Task: find the share of Cs replaced by K at which the mean nearest-neighbour distance of Cs (bcc) reaches 5.0807 Å, within 0.0300 Å. Calculations use SCAN in VASP. Results can be obtained only for 0, 25, 50 and 75 %.

We begin at 0 % and get 5.3526 Å. Run one was made at an extreme setting and came out too high. That leaves settings on one side only. 25 % is next, with a result of 5.1792 Å. The last two points, joined by a straight line, hit the target near 39 %. Next run: 50 %. Result: 5.0074 Å. The target 5.0807 Å sits between the results for 25 % and 50 %. These settings are neighbours, and no setting lies between them. Neither result is within the tolerance. Best result: 5.0074 Å, from 50 %. Estimated crossing point on a straight line: about 39 %.

Run log, in chronological order:

| share replaced (%) | mean nearest-neighbour distance (Å) |
|---|---|
| 0 | 5.3526 |
| 25 | 5.1792 |
| 50 | 5.0074 |